Among 10 crystals that contain indium, I searched for one with a band gap of 0.728 eV, to within 0.100 eV, calculating candidates one by one with SCAN in VASP. The crystal structures were relaxed beforehand with PBEsol, not with the method used here. Each candidate is listed with its mean atomic mass, known beforehand.

| candidate | structure | mean atomic mass (u) |
|---|---|---|
| Ga2InSb2P | I-4m2 | 88.1 |
| YAl2InO6 | R3 | 35.4 |
| Al3GaIn3P7 | R3m | 50.9 |
| InAu4Bi | P-6m2 | 185.3 |
| AlGa3In2Sb6 | P31m | 99.7 |
| InPd4Bi | P-6m2 | 124.9 |
| InAlN2 | Cm | 42.5 |
| Al5In3Sb4As2P2 | Cm | 73.6 |
| AlIn2Sb2P | I-4m2 | 88.5 |
| AlGaIn2O6 | P-6m2 | 42.2 |

In earlier results for crystals that contain indium, the mean atomic mass and the band gap mostly move in opposite directions, with a higher mean atomic mass usually meaning a smaller band gap. This guides my choice.

I start with Al3GaIn3P7, which gives 1.287 eV.

That is too high, so I take a crystal with a higher mean atomic mass: Al5In3Sb4As2P2, with 73.6 u. It gives 0.759 eV.

The result is close enough to 0.728 eV, which makes this the crystal I was after.